**Screening crystals that contain magnesium by maximum zone-centre phonon frequency without LO shift**

Which of the 10 crystals that contain magnesium has a maximum zone-centre phonon frequency without LO shift of 266.73 cm⁻¹, give or take 20.00 cm⁻¹? I checked one candidate at a time with PBEsol calculations in VASP.

Here is the volume per atom for each candidate, taken from earlier calculations:

```json
[
  {"candidate": "MgCdC2O6 (R-3)", "volume per atom (Å³)": 10.299},
  {"candidate": "CaMgAl4O8 (F-43m)", "volume per atom (Å³)": 10.182},
  {"candidate": "Mg2Cd2Te3Se (Fmm2)", "volume per atom (Å³)": 32.001},
  {"candidate": "MgHg3O4 (Pmmm)", "volume per atom (Å³)": 13.296},
  {"candidate": "Mg2CdS3 (I-4m2)", "volume per atom (Å³)": 23.251},
  {"candidate": "Sr2MgMoO6 (I4/m)", "volume per atom (Å³)": 12.192},
  {"candidate": "MgTe (R3m)", "volume per atom (Å³)": 33.408},
  {"candidate": "Mg2ZrTiO6 (P4mm)", "volume per atom (Å³)": 13.126},
  {"candidate": "MgGeO3 (R-3)", "volume per atom (Å³)": 9.778},
  {"candidate": "MgZnSe2 (P6_3mc)", "volume per atom (Å³)": 24.264}
]
```

The guide here was a trend from earlier results for crystals that contain magnesium, in which a larger volume per atom mostly comes with a lower maximum zone-centre phonon frequency without LO shift. MgCdC2O6 came first and gave 1421.62 cm⁻¹. Too high, so I picked MgTe, whose volume per atom of 33.408 Å³ is larger. Its result was 269.91 cm⁻¹. This one fits, and the search ended after two runs.